Which of 12 crystals that contain carbon has a minimum direct gap of 3.2 eV, to within 0.2 eV? To find out, the minimum direct gap is calculated for one candidate at a time with LAK in VASP. Each structure had first been relaxed with r2SCAN, a separate method from that used for the calculations themselves. The candidates and their known values of mean atomic mass are these:

```
candidate	structure	mean atomic mass (u)
SiC	P3m1	20.0
NaCNO	R3m	16.3
BaCSNCl	P2_1/m	46.2
ZrSi4C5	R3m	26.4
MgZn3C4N8	R-3m	23.8
ScAlCO	R-3m	25.0
Si3Ge2SnC2	Cm	46.5
Si7SnC8	R3m	25.7
Si6Ge5C	Cm	45.3
NbInCS	R3m	62.9
Si3Ge2PbC2	Pm	57.6
Si3Ge2SnC2	Pm	46.5
```

Earlier results for crystals that contain carbon show that those with a higher mean atomic mass mostly have a smaller minimum direct gap, which helps to guide the choice.

Beginning with Si6Ge5C, we obtain a minimum direct gap of 0.9 eV. The result falls short, pointing to a crystal with a lower mean atomic mass. We take ScAlCO, at 25.0 u, and obtain 1.6 eV. That is too low, so the next candidate should have a lower mean atomic mass: NaCNO, with 16.3 u. It gives 4.9 eV. From the last two results, the linear estimate is a mean atomic mass of about 20.8 u. SiC comes nearest among those not yet tried, with 20.0 u, and gives 4.0 eV. A linear estimate from the two latest results places the target at about 23.3 u in mean atomic mass. MgZn3C4N8, at 23.8 u, is the closest remaining candidate, giving 3.3 eV. That settles it: this is the crystal that meets the target of 3.2 eV.